Search among crystals of space group Cm for a wanted maximum zone-centre phonon frequency without LO shift

Among 12 crystals of space group Cm, we looked for a crystal with a maximum zone-centre phonon frequency without LO shift of 418.5 cm⁻¹, within 30.0 cm⁻¹. Each candidate was calculated separately with SevenNet-0 in SevenNet. We started from the bulk modulus of the candidates, which earlier calculations had already provided, as given below.

| candidate | bulk modulus (GPa) |
|---|---|
| In4AsP3 | 54 |
| Zr2HfNbO8 | 152 |
| W2MoSi5Ge | 203 |
| Sc2TiSiO7 | 134 |
| Zn5Te3Se2 | 47 |
| CaMg2CdTe4 | 35 |
| Y2HfGeO7 | 107 |
| MnFe2CoB2 | 189 |
| Cd4TeSeS2 | 42 |
| Si7Ge4Pb | 62 |
| Mg5Se2S3 | 50 |
| In6PN5 | 100 |

Among crystals of space group Cm, earlier results indicated that the maximum zone-centre phonon frequency without LO shift was mostly higher where the bulk modulus was higher. The search was guided by this.

1. The search began with Y2HfGeO7. Its maximum zone-centre phonon frequency without LO shift was calculated as 869.5 cm⁻¹.
2. Because the last result was too high, CaMg2CdTe4, with a lower bulk modulus of 35 GPa, was calculated next and gave 240.6 cm⁻¹.
3. Drawing a straight line through the last two results gave a bulk modulus of about 55 GPa for the target. We chose In4AsP3, whose bulk modulus of 54 GPa was nearest among those left, and obtained 318.9 cm⁻¹.
4. The last two results, joined by a straight line, suggested a bulk modulus of about 78 GPa. The next run was therefore for Si7Ge4Pb, at 62 GPa, and gave 410.5 cm⁻¹.

This crystal met the requirement, and no further candidates were checked.